Search for a target transverse speed of sound among crystals that contain germanium

I was looking for one among 12 crystals that contain germanium with a transverse speed of sound of 1.917 km/s, to within 0.090 km/s. Each candidate was calculated in turn in UPET 0.3.1 using PET-MAD-S 1.6. The mean atomic mass of each candidate was already known and is listed below.

<table>
<tr><th>candidate</th><th>structure</th><th>mean atomic mass (u)</th></tr>
<tr><td>HfSi3Ge2C2</td><td>Cmm2</td><td>54.00</td></tr>
<tr><td>PdIrGe</td><td>P4/nmm</td><td>123.76</td></tr>
<tr><td>Si3Ge</td><td>Fmm2</td><td>39.22</td></tr>
<tr><td>CaGa2GeTe</td><td>P6_3mc</td><td>75.95</td></tr>
<tr><td>Si4GeSnN8</td><td>Pm</td><td>29.70</td></tr>
<tr><td>RuMoGe</td><td>P-6m2</td><td>89.88</td></tr>
<tr><td>SiGeSn2</td><td>Pmm2</td><td>84.53</td></tr>
<tr><td>Pd2GeSn</td><td>Pmn2_1</td><td>101.05</td></tr>
<tr><td>WGeO4</td><td>Cmmm</td><td>53.41</td></tr>
<tr><td>BeGeAs2</td><td>P3m1</td><td>57.87</td></tr>
<tr><td>SiGe3Sn2</td><td>P3m1</td><td>80.57</td></tr>
<tr><td>Si2GeSn</td><td>P31m</td><td>61.88</td></tr>
</table>

I relied on a trend seen in earlier results for crystals that contain germanium: a higher mean atomic mass mostly came with a lower transverse speed of sound.

The search began with SiGe3Sn2, for which I got 2.446 km/s. Since the value was too high, I went for Pd2GeSn, with a higher mean atomic mass of 101.05 u. It came out at 1.884 km/s. That was within the tolerance of the target, so this crystal was the one I was looking for.